Task: determine the biaxial strain in the (001) plane for which the mean nearest-neighbour distance of Li2AgSb (Cmcm) equals 2.8043 Å to within 0.0020 Å, using r2SCAN calculations in VASP 6.6.1. The available settings are 0, +0.8, +1.6 and +2.4 %. Runs cannot be performed anywhere else.

We start at 0 % and obtain 2.7788 Å. So far the result is too low, and stretching a crystal usually moves its atoms apart. This points to +1.6 %, where we obtain 2.8030 Å. The target of 2.8043 Å is met at +1.6 % (2.8030 Å), after two runs.